### Finding the pressure that gives LaP (rock salt) the right lattice parameter a

To settle which pressure yields a lattice parameter a of 5.89 Å for LaP (rock salt), within 0.01 Å, a series of PBEsol calculations was run in VASP. Because runs can only be performed at 0, 2, 4, 6 and 8 GPa, the question comes down to choosing among these settings.

To begin with, a run at 8 GPa gives 5.81 Å. So far the result is too low. Physics offers a guide here: pressure usually shortens the lattice parameters. Following that hint, the next run uses 4 GPa and yields 5.88 Å. This is within the tolerance of the target value, so no further runs are needed.